Tuning the volume per atom of Si3Ge4Sn (Amm2) by share of Si replaced by Pb

We searched for the share of Si replaced by Pb that brings the volume per atom of Si3Ge4Sn (Amm2) to 24.0 Å³ within 0.4 Å³, calculating each setting with PBE in GPAW. The available runs are restricted to 0, 33.3, 66.7 and 100 %, and intermediate settings were not computed.

The search began at 33.3 %, where the value is 26.5 Å³. As the result is too high and the direction is not yet known, a second run at 0 % followed, giving 23.9 Å³. The target is reached at 0 %, with a value of 23.9 Å³, after two runs. To reach exactly 24.0 Å³, the interpolated setting would be about 1.3 %.